Which of these 9 crystals that contain tellurium has a bulk modulus of 33.7 GPa, within 1.0 GPa? We calculate the bulk modulus one candidate at a time, using PBE in the unnamed plane-wave code.

Earlier runs already give the mean nearest-neighbour distance for all candidates. See the table.

| candidate | mean nearest-neighbour distance (Å) |
|---|---|
| HgCdTe2 (Pmn2_1) | 2.871 |
| Zn6Te2SeS3 (P31m) | 2.426 |
| In2Te5 (I4/m) | 2.890 |
| Mg6TeSe5 (P3m1) | 2.613 |
| Ca2YInTe5 (P2_1) | 2.984 |
| CdHg5Te6 (Pm) | 2.874 |
| Hg2TeSe (R3m) | 2.752 |
| Zr4Te3SO4 (R3) | 2.349 |
| Ge4Te2SeS (P2/m) | 2.842 |

Earlier results for crystals that contain tellurium show that a larger mean nearest-neighbour distance mostly goes with a lower bulk modulus. This guides the choice.

The first run is on Ge4Te2SeS. It gives 53.9 GPa. Too high. We choose Ca2YInTe5, with a larger mean nearest-neighbour distance of 2.984 Å. It gives 30.9 GPa. Too low. Next is a crystal with a smaller mean nearest-neighbour distance: In2Te5, at 2.890 Å. It gives 11.7 GPa. In2Te5 breaks the rule of thumb. Its result is further from the target, so the mean nearest-neighbour distance alone is not enough. The search continues. Being below the target, this result points to a smaller mean nearest-neighbour distance. HgCdTe2, with 2.871 Å, was therefore calculated next and gives 34.3 GPa. The target was 33.7 GPa. This crystal meets it, so the search stops.